**On the share of Os replaced by Be required for a given volume per atom in Ti2MnOs (Heusler)**

The question addressed here is what share of Os replaced by Be gives Ti2MnOs (Heusler) a volume per atom of 13.4 Å³, allowing a deviation of 0.1 Å³. It is answered by calculations with PET-OMat-S in UPET 0.3.1. Calculations are available only at 0, 25, 50, 75 and 100 %.

At 0 %, the initial calculation yields 14.1 Å³. The value from the first run, taken at an end of the range, was too high. Since the search cannot go further in that direction, it proceeds to 25 %, where the value is 13.9 Å³. The last step went in the right direction but not far enough, so the next run is at 75 %, which gives 13.3 Å³. The result is within the tolerance, so no further runs are needed. The search required three runs in total. If the results are interpolated, the exact value of 13.4 Å³ is expected at about 66.7 %.